The question here is what thickness of a film with (11-20) faces brings the work function of TaN (WC type) to 4.422 eV, to within 0.006 eV. Calculations with PBE in VASP answer it. The runs are limited to the following settings: 4.4, 5.8, 7.3 and 8.7 Å.

The first calculation, at 4.4 Å, gives 4.158 eV.

The value from the first run is too low, and that run used the end setting of the range. So the only settings worth trying are on the opposite side. With 7.3 Å the result is 4.418 eV. This one is inside the tolerance, and the search ends with two runs.